The share of Te replaced by S at which SrTe (rock salt) reaches a chosen lattice parameter a

The task is to find the share of Te replaced by S at which SrTe (rock salt) has a lattice parameter a of 6.092 Å, to within 0.040 Å. The lattice parameter a is calculated with PBEsol in the unnamed plane-wave code. Runs are possible at 0, 25, 50, 75 and 100 % and at no other setting.

Starting at 100 %, we obtain 5.970 Å.

Next comes 75 %, which gives 6.159 Å. It is chosen because the first run, made at the extreme setting, gave a value that was too low, so only settings on the opposite side are left to try.

The closest result is the one for 75 %, at 6.159 Å, but it is still outside the tolerance. The target of 6.092 Å lies between the results for the neighbouring settings 75 % and 100 %, and a straight line between those two results reaches it at about 84 %.